Target: a Young's modulus of 77 GPa ± 1 GPa for InAg3 (Cu3Au type), by adjusting the pressure. Calculations: PET-OMAD-S, UPET. Settings available for runs: 0, 2.5, 5 and 7.5 GPa. Intermediate values are not covered.

The first run, at 7.5 GPa, gives 85 GPa. 2.5 GPa is tried next and gives 66 GPa. It was the only direction left, because the first run used an extreme setting and its value was too high.

A linear estimate from the last two points puts the target near 5.4 GPa. We run at 5 GPa, the closest setting, and get 77 GPa. That is close enough to the target of 77 GPa, and no further runs are needed.